Which of 10 crystals that contain iridium has a mean nearest-neighbour distance of 2.624 Å, within 0.010 Å? To answer this, the mean nearest-neighbour distance is calculated with PBEsol in GPAW for one candidate after another.

The known mean atomic mass of all candidates is listed below.

| candidate | structure | mean atomic mass (u) |
|---|---|---|
| NiIrSi | half-Heusler | 93 |
| CoIrSi4 | R-3m | 61 |
| CuIr | R-3m | 128 |
| Co5Ir3 | Cmm2 | 109 |
| PtIrSiGe | Pm | 122 |
| NiIr5 | P-6m2 | 170 |
| TiCoNiIr | Pmmm | 89 |
| AlIr2W | Heusler | 149 |
| Al2CuIr | P6_3mc | 77 |
| Co2NiIr | P4/mmm | 92 |

Since earlier results for crystals that contain iridium mostly pair a higher mean atomic mass with a larger mean nearest-neighbour distance, the mean atomic mass of each candidate serves as a guide to its mean nearest-neighbour distance. First, Co5Ir3 is calculated, giving 2.475 Å. The result is below the target. We therefore move to a crystal with a higher mean atomic mass, namely NiIr5 (170 u), which gives 2.630 Å. This is the crystal the search was looking for.